### Finding the biaxial strain in the (0001) plane at which Fe2S3O12 (R-3) reaches a target volume per atom

Target: a volume per atom of 13.293 Å³ (tolerance 0.030 Å³) for Fe2S3O12 (R-3), to be reached by adjusting the biaxial strain in the (0001) plane. Method PBEsol, code VASP 6.6.1. Only the settings -2, -1, 0, +1 and +2 % are available for runs.

The search begins at 0 %, which gives 13.035 Å³.

The current value is too low. Since stretching a crystal usually gives it more volume, the next run uses +2 %, which gives 13.309 Å³.

This is within the tolerance, and the search ends after two runs.